A screen of crystals that contain lithium for a chosen Young's modulus

The task was to find a crystal with a Young's modulus of 28.1 GPa, within 5.0 GPa, among 13 crystals that contain lithium. Calculations used MACE-MPA-0 in MACE, one crystal after another. The table shows the mean nearest-neighbour distance of the candidates, as found in earlier calculations.

```
candidate            mean nearest-neighbour distance (Å)
Li2GaInO4 (P2/m)                                    2.11
Li6CuCl8 (Fm-3m)                                    2.52
Li2MgP (Pnma)                                       2.54
Li3Ni2SbO6 (C2/c)                                   2.01
Li8RhO6 (P6_3cm)                                    1.94
LiAl2FeNi2 (Pm)                                     2.45
Li4Mg2SiGeO8 (Pm)                                   1.82
Li2TaVGa2S8 (C2/m)                                  2.40
Ca3Li3CdPb (R-3m)                                   3.37
LiInO (P4/mmm)                                      2.17
LiMg2Sc3In2 (P-4m2)                                 3.03
LiPbIO (C2/m)                                       2.20
LiZr (CsCl type)                                    2.90
```

Among crystals that contain lithium, a larger mean nearest-neighbour distance had mostly gone with a lower Young's modulus in earlier results. We used this to choose. LiMg2Sc3In2 was calculated first. The Young's modulus was 78.7 GPa. Too high. The next candidate needed a larger mean nearest-neighbour distance. Ca3Li3CdPb had 3.37 Å and gave 25.1 GPa. The crystal matched the target. We stopped here.